I search 8 films with (10-10) faces for a band gap of 2.0 eV, within 0.1 eV. Each candidate gets its own PBE+D3 calculation in SIESTA.

The mean nearest-neighbour distance of each candidate is known from earlier calculations and appears in the table below.

| candidate | crystal structure | film | mean nearest-neighbour distance (Å) |
|---|---|---|---|
| Zn3Te2S(10-10) | – | 11 Å, S at the surface | 2.48 |
| CuI(10-10) | wurtzite | 3.7 Å | 2.57 |
| ZnTe(10-10) | – | 11 Å, Te at the surface | 2.62 |
| ZnO(10-10) | wurtzite | 5.6 Å | 1.91 |
| Zn3Te2Se(10-10) | – | 11 Å, Se at the surface | 2.54 |
| InN(10-10) | wurtzite | 12.3 Å | 2.15 |
| InCuO2(10-10) | R-3m | 4.8 Å | 1.90 |
| Sn3N4(10-10) | P6_3/m | 7.6 Å | 2.06 |

Among films with (10-10) faces, a larger mean nearest-neighbour distance mostly goes with a larger band gap, according to earlier results. That guides which candidate I try.

The first candidate is InN(10-10), with a band gap of 0.3 eV.

The result falls short, so a crystal with a larger mean nearest-neighbour distance comes next. For ZnTe(10-10) (2.62 Å) I get 1.9 eV.

It falls within the tolerance, so this crystal is the one, found after two runs.